Matching a required longitudinal speed of sound within crystals that contain copper

I ask which of 16 crystals that contain copper has a longitudinal speed of sound of 3.922 km/s, within 0.070 km/s, and calculate the longitudinal speed of sound for one candidate at a time with PET-OMat-S in UPET 0.3.1.

I list the candidates with their mean atomic mass, which is known in advance.

```
candidate             mean atomic mass (u)
CoCuRu2 (Pmm2)                        81.2
CoCu4O5 (P3m1)                        39.3
CoCu4Ag (Cm)                          70.2
NiCu2Ag (I4/mmm)                      73.4
ZnCdCu4Pb2Te8 (Amm2)                 116.7
CuAuPd2 (P3m1)                       118.3
Co7Cu (Cmm2)                          59.5
Cu3Se2 (P4mm)                         69.7
CoCu4Ag3 (Pmm2)                       79.6
Cu2B2SeS3 (C2)                        40.5
InNiCu2 (P4/mmm)                      75.2
Cu2B2Te3S (C2)                        70.4
TiCuAg2 (P3m1)                        81.8
Al2Co3Cu3 (Amm2)                      52.7
VGaCu2Se4 (I-4)                       70.5
CoCu3 (C2/m)                          62.4
```

For crystals that contain copper, earlier results show that a lower longitudinal speed of sound mostly comes with a higher mean atomic mass. This guides my choice among the candidates.

For CoCu4Ag3, the first candidate, the result is 4.067 km/s. Since the result lies above the target, I choose a candidate with a higher mean atomic mass. It is TiCuAg2 (81.8 u), and the result is 3.960 km/s. With this result the crystal matches the target, and I stop.